The aim is to find the pressure at which GaAlP2 (P3m1) has a lattice parameter c of 6.3741 Å, within 0.0020 Å. The runs were made with PET-OMat-S in UPET 0.3.1. Runs are possible at 0, 0.5, 1 and 2 GPa, and not at any setting in between.

Starting at 0 GPa, the calculation gives 6.3861 Å. Here the value is too high, and pressure usually shortens the lattice parameters. This points to 0.5 GPa as the next setting, which yields 6.3734 Å. This is within the tolerance of the target, so the search ends after two runs. Interpolated between the runs, the setting that gives exactly 6.3741 Å is close to 0.472 GPa.